Which of 9 crystals that contain tellurium reaches an effective electron mass of 0.105 mₑ, within 0.010 mₑ? We answer by computing candidates in turn with PBEsol in the unnamed plane-wave code. Known values of the minimum direct gap, from earlier calculations, are listed for each candidate in the table.

```
candidate    structure  minimum direct gap (eV)
PbTe         rock salt                     0.65
Zn3Te2Se         I-4m2                     1.03
Zn3CdTe4        P6_3mc                     1.05
Sc2TeS2           Immm                     1.08
MgPb2Te2Se      I4/mmm                     0.96
MgPb5Te3Se3       P3m1                     1.08
Mg3TeSeS          P3m1                     1.32
Mg6TeSeS4         P3m1                     1.16
Zn6Te3SeS2        P31m                     0.32
```

The choice of candidates follows a trend in earlier results for crystals that contain tellurium. There, a larger minimum direct gap mostly comes with a larger effective electron mass.

1. We start with Mg6TeSeS4, which gives 0.231 mₑ.
2. This exceeds the target. The next candidate has a smaller minimum direct gap. We choose MgPb2Te2Se, with 0.96 eV, which yields 0.181 mₑ.
3. Fitting a straight line to the last two results gives a minimum direct gap of about 0.66 eV. Of the candidates left, PbTe lies closest with 0.65 eV. The calculation returns 0.123 mₑ.
4. Since the value is above the target, we try Zn6Te3SeS2, with a smaller minimum direct gap of 0.32 eV. This gives 0.110 mₑ.

The search is complete after four runs, as this crystal meets the target within the tolerance.